The question is which of 12 crystals of space group P6_3/mmc has a density within 0.2 g/cm³ of 2.9 g/cm³. LDA calculations in VASP are done for one candidate at a time. The following table gives the known mean atomic mass of every candidate.

\begin{tabular}{lr}
\hline
candidate & mean atomic mass (u) \\
\hline
NaF & 21.0 \\
CuF & 41.3 \\
Ti3Be & 38.2 \\
GaN & 41.9 \\
Sr & 87.6 \\
P & 31.0 \\
MoSe2 & 84.6 \\
CaGa2 & 59.8 \\
AgCl & 71.7 \\
LiF & 13.0 \\
Al & 27.0 \\
KF & 29.0 \\
\hline
\end{tabular}

For crystals of space group P6_3/mmc, earlier results indicate that the density is mostly higher when the mean atomic mass is higher. This rule guided the next choice.

The first candidate is GaN, with a density of 6.4 g/cm³. The value is above the target, and LiF, with a lower mean atomic mass of 13.0 u, is tried next. It gives 2.5 g/cm³. From the last two results, a linear estimate gives roughly 16.0 u for the mean atomic mass. The candidate left that comes nearest is NaF (21.0 u). It gives 2.5 g/cm³. The result is too low, so a crystal with a higher mean atomic mass is chosen next: Al, with 27.0 u. It gives 2.8 g/cm³. This crystal is therefore the one that was looked for.